The goal is a band gap of 2.27 eV for Cd4SiSnO8 (P2/m), within 0.01 eV. The setting varied is the pressure. Calculations use HSE06@PBE in GPAW 26.7.0. The structures used here come from a prior relaxation with r2SCAN. Calculations are restricted to the settings 0, 1.5, 3, 4.5 and 6 GPa.

Run one uses 0 GPa. It yields 2.17 eV. The first run used the setting at one end of the range, and its value is too low. Only settings on one side of it remain. The next run uses 1.5 GPa. It gives 2.23 eV. The last two results define a straight line. This line meets the target at about 2.5 GPa. The next run uses the nearest setting, 3 GPa, and gives 2.29 eV. The results for the neighbouring settings 1.5 GPa and 3 GPa enclose the target of 2.27 eV. Both lie outside the tolerance. The workflow reports 3 GPa as the closest, with 2.29 eV. A straight line through the two results crosses the target at about 2.5 GPa.